Finding a crystal with a target effective electron mass among crystals that contain magnesium

Which of 12 crystals that contain magnesium has an effective electron mass of 0.382 mₑ, within 0.020 mₑ? We calculate the effective electron mass one candidate at a time with PBE in the unnamed plane-wave code. Known values of the minimum direct gap, from earlier calculations, are as follows:

```
candidate,minimum direct gap (eV)
MgZn6O7 (C2/m),1.3
Mg2Zn2Si4P3N5 (P1),1.9
Mg2ZnCdSe4 (Pm),1.5
MgZn2Se3 (Pmm2),1.5
Mg3Zn3TeSe3S2 (P31m),1.6
Mg2ZnSe2S (I-4m2),2.0
MgSc2PbO6 (P-6m2),1.0
Mg2CdHgSe4 (Pmm2),0.9
La4MgS6O (P6_3mc),2.8
MgZnCd2O4 (P3m1),0.4
Mg2ZnCdTe4 (Cm),1.3
Mg4Zn3O7 (C2/m),2.7
```

Earlier results for crystals that contain magnesium show that those with a larger minimum direct gap mostly have a larger effective electron mass. This guides the choice of candidates.

The calculation for Mg2ZnSe2S, the first candidate, yields an effective electron mass of 0.180 mₑ. This is too low, so the next candidate has a larger minimum direct gap: Mg4Zn3O7, with 2.7 eV. It gives 0.274 mₑ. To raise the value, the next candidate has a larger minimum direct gap. This is La4MgS6O at 2.8 eV, giving 2.376 mₑ. The search ends without a match. From the results so far and the rule that guided the search, the wanted crystal should have a minimum direct gap between 2.7 eV and 2.8 eV, but none of the untried candidates lies in that range. The closest result was that of Mg4Zn3O7, at 0.274 mₑ.